## The pressure that gives ScAl2Ga3N6 (P3m1) a chosen minimum direct gap

The target is a minimum direct gap of 2.57 eV for ScAl2Ga3N6 (P3m1), within 0.01 eV. The setting to vary is pressure. Each run uses PBE in Quantum ESPRESSO 7.5. The settings at which a calculation may be performed are restricted to 0, 2, 4 and 8 GPa.

The first result is 2.49 eV. It comes from the run at 0 GPa. An end setting was tried first, and the value was too low. The remaining settings all lie on one side of it. Next comes 4 GPa, which gives 2.64 eV. A linear estimate from the last two runs points to about 2.1 GPa. The run at 2 GPa is the nearest possible. Its value is 2.57 eV. The value is close enough to the target. No further runs are needed.